### Finding the biaxial strain in the (001) plane at which HfSi (Pnma) reaches a target mean nearest-neighbour distance

At which biaxial strain in the (001) plane does the mean nearest-neighbour distance of HfSi (Pnma) come to 2.555 Å, within 0.003 Å? This question is answered here with PBE calculations in VASP. Only the settings -3, -2, -1 and 0 % were available for the runs.

I started with a run at 0 %, which gives 2.590 Å. Physics gives a clear hint here: stretching a crystal usually moves its atoms apart. With the value too high, the next setting to try was −1 %, and it produced 2.573 Å. From a linear estimate based on the last two runs, the target should be reached at about −2.1 %. Running at the nearest available setting, −2 %, gives 2.555 Å. This meets the target of 2.555 Å within the tolerance, which brought the search to an end.